### How the volume per atom of NiO2 (R-3m) depends on biaxial strain in the (0001) plane

We want the biaxial strain in the (0001) plane at which NiO2 (R-3m) has a volume per atom of 11.28 Å³, give or take 0.03 Å³. I used PBE+D3(BJ) in VASP 6.6.1 to find it. The runs are limited to -1.2, 0, +1.2 and +2.4 %.

At 0 %, the first result is 10.91 Å³. Right now the value is too low. Since stretching a crystal usually gives it more volume, I moved to +1.2 %. The value there is 11.10 Å³.

A linear estimate through the last two runs points to about +2.3 %. +2.4 % is the nearest setting available, and it gives 11.28 Å³. This one is within the tolerance. The search is finished.